## Screening crystals of space group Imm2 by net spin moment per atom

We have 11 crystals of space group Imm2 and want the one whose net spin moment per atom is 0.52 μB, give or take 0.06 μB. Using PBEsol in VASP 6.6.1, we compute the net spin moment per atom candidate by candidate.

We start from known values. Earlier calculations give the following mean nearest-neighbour distances:

| candidate | mean nearest-neighbour distance (Å) |
|---|---|
| Fe3CoNi3 | 2.46 |
| CoCu3 | 2.43 |
| HfTi2WO8 | 1.97 |
| BaSrCrO3 | 2.17 |
| CaZrMn2Co2 | 2.57 |
| Ni3Au | 2.48 |
| CoCu3Pt3 | 2.50 |
| LaSmPt2Rh2 | 2.84 |
| CoNi3Rh | 2.43 |
| Zn3CuO4 | 1.99 |
| Mn3Te2Se | 2.58 |

We can use a trend from earlier results. For crystals of space group Imm2, the net spin moment per atom is mostly larger where the mean nearest-neighbour distance is larger. The first candidate, Zn3CuO4, comes out at 0.12 μB. Since the result is below the target, we pick BaSrCrO3, with a larger mean nearest-neighbour distance of 2.17 Å. Result: 0.49 μB. So this is the crystal we wanted, and the search ends here.